**On the pressure needed for a given mean nearest-neighbour distance in In2CuPS2 (I-4m2)**

Calculations with PBEsol in GPAW are used to find at which pressure the mean nearest-neighbour distance of In2CuPS2 (I-4m2) comes to 2.3776 Å, within 0.0030 Å. Runs could be performed at 0, 1.5, 3, 4.5 and 6 GPa and at no other settings.

At 6 GPa, the first run yields 2.3510 Å. Here the value was too low, and pressure usually brings the atoms closer together. The next setting chosen on that basis was 4.5 GPa, giving 2.3634 Å.

On a straight line through the two latest results, the target falls at about 2.8 GPa, and the run at 3 GPa, the nearest available setting, gives 2.3769 Å. The result falls within the tolerance, which concluded the search.